The question is which of 12 films that contain iron has a density of states near the Fermi level of 1.299 states/eV per atom, within 0.030 states/eV per atom. I calculated the density of states near the Fermi level for one candidate at a time, with PBE in GPAW 26.7.0.

I looked up the mean nearest-neighbour distance for each candidate in earlier calculations. The table below lists them.

```
candidate        crystal structure                     film  mean nearest-neighbour distance (Å)
Fe2Ag(111)                       –   7 Å, Fe at the surface                               2.7811
FeCoN(100)                  Pmn2_1                    7.0 Å                               1.8555
Fe3Co2(001)                      –   7 Å, Co at the surface                               2.4173
FeRu(110)                CsCl type                    8.4 Å                               2.5334
MnFe2CoNi2(001)               P2/m                    6.1 Å                               2.4417
Fe3Co(010)                    Cmmm                    6.0 Å                               2.4397
Fe3Pt(111)              Cu3Au type                    6.5 Å                               2.6311
FeCoB2(010)                   Amm2                    8.6 Å                               1.9412
Fe2Si(10-10)                 P-3m1                   13.6 Å                               2.3739
Fe2Co5(001)                      –  12 Å, Fe at the surface                               2.4806
FeCo4(001)                    Immm                   18.9 Å                               2.4491
Fe2RuOs(110)                     –   8 Å, Os at the surface                               2.5562
```

Earlier results tell us something about films that contain iron. When the mean nearest-neighbour distance is larger, the density of states near the Fermi level is mostly higher too. I relied on that.

1. The search began with FeCoB2(010). That gives 0.805 states/eV per atom.
2. That is too low. So the next candidate has a larger mean nearest-neighbour distance: Fe2Si(10-10), at 2.3739 Å. It gives 0.664 states/eV per atom.
3. With Fe2Si(10-10), the rule of thumb failed. Other factors besides mean nearest-neighbour distance matter here. To raise the result, the next crystal has a larger mean nearest-neighbour distance: Fe2Ag(111), 2.7811 Å, giving 1.642 states/eV per atom.
4. The last two results, on a straight line, reach the target at a mean nearest-neighbour distance near 2.6383 Å. Among the candidates left, Fe3Pt(111) is nearest with 2.6311 Å. It comes out at 1.296 states/eV per atom.

That settles it, after four runs in total.